To find which of 15 crystals that contain arsenic reaches a minimum direct gap of 1.66 eV (within 0.09 eV), I ran LAK in VASP on one candidate after another.

For each candidate, the mean nearest-neighbour distance is known from earlier calculations and is shown below.

| candidate | structure | mean nearest-neighbour distance (Å) |
|---|---|---|
| Al2GaAs3 | P3m1 | 2.4822 |
| In3As2P | P3m1 | 2.6407 |
| AlInAs2 | P3m1 | 2.5343 |
| Ga2AsP | P-4m2 | 2.4267 |
| AlAs | zinc blende | 2.4822 |
| AlIn2AsP2 | P3m1 | 2.5023 |
| GaInAs2 | R3m | 2.5472 |
| BaZnAsF | P4/nmm | 2.6322 |
| Al2InAsP2 | P3m1 | 2.4495 |
| Al4As3P | Cm | 2.4349 |
| In2AsP | P3m1 | 2.6223 |
| GaAs | zinc blende | 2.4930 |
| Mg2As2O7 | C2/m | 1.7557 |
| Al2SbAs | P-4m2 | 2.5669 |
| Al5AsP4 | I-4m2 | 2.3942 |

In earlier results for crystals that contain arsenic, the ones with a larger mean nearest-neighbour distance mostly had a smaller minimum direct gap, which is what I used here.

1. First I calculated GaAs and got 1.02 eV.
2. To bring the value up, Ga2AsP is chosen for its smaller mean nearest-neighbour distance (2.4267 Å). Result: 1.71 eV.

This crystal is the one I was searching for.